**How the thickness of a film with (10-10) faces controls the electron affinity of AlN (wurtzite)**

For AlN (wurtzite), where does the electron affinity hit 2.634 eV, to within 0.009 eV, as we vary the thickness of a film with (10-10) faces? We find out with HSE06@PBE in GPAW 26.7.0. Before any of this, the structures had been relaxed with a different method, PBEsol. What we have to work with is a fixed set of settings, namely 8.1, 10.8, 13.5 and 16.2 Å.

First we try 16.2 Å. That gives 2.545 eV.

An extreme setting was tried first, and its value is too low. The search therefore moves to the remaining side, starting with 13.5 Å, which yields 2.577 eV.

Right direction, not enough distance, so we push on to 10.8 Å, which gives 2.634 eV.

That result is within the tolerance, and the search ends.